The band gap of Ga2AsP (P-4m2) as a function of the biaxial strain in the (001) plane

The aim of this part is to find the biaxial strain in the (001) plane at which the band gap of Ga2AsP (P-4m2) reaches 0.793 eV, to within 0.010 eV, using PBEsol calculations in Quantum ESPRESSO 7.5. Only the settings -3, -2, -1 and 0 % were available for the runs.

I started with a run at 0 %, which gives 1.035 eV. Run one used an end setting and came out too high. That leaves settings on one side only. Next is -1 %, which gives 1.022 eV.

The previous step went the right way without getting far enough, and so the next run at -2 %, further on, gives 0.913 eV. A straight line through the last two runs reaches the target at about -3.1 %, so the next run was made at the nearest available setting, -3 %, which gives 0.800 eV. This is close enough to the target of 0.793 eV, so the search ended after four runs.